Calculations with PET-MAD-S 1.6, performed with UPET 0.3.1, are used to establish at which pressure the mean nearest-neighbour distance of ZrTiSe4 (P-4m2) comes to 2.5754 Å within 0.0010 Å. The settings open to calculation are restricted to 0, 1.5, 3 and 4.5 GPa.

The search is begun at 0 GPa, where 2.5885 Å is obtained. Because the current result is too high and pressure usually brings the atoms closer together, the search proceeds to 3 GPa. The value found there is 2.5759 Å. Since this falls within the tolerance, the search is complete, two runs having been made.